The aim is to find, among 11 crystals of space group P-4m2, one with a mean nearest-neighbour distance of 1.95 Å, within 0.03 Å. Candidates are calculated one after the other with r2SCAN in the unnamed plane-wave code.

The mean atomic mass of every candidate is already known and is listed below.

\begin{tabular}{lr}
\hline
candidate & mean atomic mass (u) \\
\hline
CsKNa2Se2 & 62.7 \\
Al2O3 & 20.4 \\
SiGe2Sn & 73.0 \\
ScInN2 & 46.9 \\
WGeC2 & 70.1 \\
La2O3 & 65.2 \\
TiSiC2 & 25.0 \\
Ti2Al2NiCu2Pt & 66.3 \\
La2Ti3AuSi4 & 73.1 \\
Zr4Hf2Ni3Pt3Ge6 & 106.6 \\
MgZn2HgTe4 & 108.3 \\
\hline
\end{tabular}

Among crystals of space group P-4m2, a higher mean atomic mass has mostly gone with a larger mean nearest-neighbour distance in earlier results. The search uses this as a guide.

The search starts with ScInN2, which gives 2.12 Å. Since the value is above the target, the search moves to a lower mean atomic mass. TiSiC2, at 25.0 u, yields 1.94 Å. The search ends with this crystal.